**Which of the crystals of space group Imm2 had the wanted density**

The goal was to find, among 9 crystals of space group Imm2, a crystal with a density of 12.83 g/cm³, give or take 0.40 g/cm³. Candidates were calculated one by one with PET-OMat-S in UPET. The known mean atomic mass of the candidates is shown in the following table.

| candidate | mean atomic mass (u) |
|---|---|
| Zn3Cd2TeS4 | 67.68 |
| Al2GaSb2As | 73.69 |
| Al3Ga2As3P2 | 50.71 |
| SrEuSi2Ge2 | 73.50 |
| Zn5TeSeS3 | 62.97 |
| CoCuAg | 76.78 |
| NiPtW | 145.87 |
| Al4GaP4N | 31.56 |
| GaIn2Sb2P | 95.64 |

Among crystals of space group Imm2, a higher mean atomic mass had mostly gone together with a higher density in earlier results. The search made use of this.

Al2GaSb2As was calculated first. Its density came to 4.38 g/cm³. With the result too low, the next pick was NiPtW, whose mean atomic mass was higher at 145.87 u. It gave 17.28 g/cm³. With the result too high, the next pick was GaIn2Sb2P, whose mean atomic mass was lower at 95.64 u. It gave 5.18 g/cm³. Here the trail went cold. The wanted crystal, going by the results and the rule that had shaped the search, needed a mean atomic mass between 95.64 u and 145.87 u. Every candidate still waiting to be tried fell outside those bounds. Of all the crystals computed, NiPtW's value of 17.28 g/cm³ had been the closest.